Target: a mean nearest-neighbour distance of 2.39 Å for RbKCd2O3 (R-3m), within 0.01 Å. To get there, the pressure is changed and each run is calculated in VASP with PBE. The available settings are 0, 1, 2 and 3 GPa, and no others can be run.

First run at 1 GPa: 2.41 Å. So far the value is too high. Known from physics: pressure usually brings the atoms closer together. Next run uses 3 GPa and gives 2.37 Å. Straight-line estimate: 2.0 GPa. The run at 2 GPa, nearest to it, yields 2.39 Å. This meets the target of 2.39 Å. Search ends.